**On the choice of biaxial strain in the (001) plane for a given mean nearest-neighbour distance of GaAs (zinc blende)**

Calculations with Tersoff, performed in LAMMPS, are used to determine the biaxial strain in the (001) plane at which the mean nearest-neighbour distance of GaAs (zinc blende) equals 2.4187 Å to within 0.0010 Å. Within this study, a crystal can be evaluated at -3, -2, -1 and 0 % only.

The first run, at 0 %, gives 2.4477 Å. The result up to this point is too high. Given that stretching a crystal usually moves its atoms apart, the setting −2 % is examined next. It gives 2.4280 Å. According to a linear estimate based on the last two runs, the target should be met at about −2.9 %. At −3 %, the nearest setting that can be used, the result is 2.4185 Å. This is within the tolerance around the target, and no further runs are needed. The search required three runs in total.